This search seeks the pressure for which the lattice parameter a of H2C3S2 (P2_1/c) equals 13.2127 Å within 0.0400 Å. All runs are rVV10 calculations in the unnamed plane-wave code. Only the settings 0, 1.5, 3, 4.5 and 6 GPa are available for calculation.

A first calculation at 1.5 GPa gives 13.2861 Å. The search has so far given a value that is too high. We used the fact that pressure usually shortens the lattice parameters to choose the next setting. That setting is 4.5 GPa. The result is 12.9462 Å. The target is bracketed by the runs at 1.5 GPa and 4.5 GPa. The run at 3 GPa yields 13.0933 Å. Between 1.5 GPa and 3 GPa there is no further setting to try. The results for these two settings enclose the target of 13.2127 Å. Neither is close enough to it. The best available choice is 1.5 GPa, which gives 13.2861 Å. A linear estimate puts the target at about 2.1 GPa.

Every run described above appears in the table below, listed in the order it was made.

| pressure (GPa) | a (Å) |
|---|---|
| 1.5 | 13.2861 |
| 4.5 | 12.9462 |
| 3 | 13.0933 |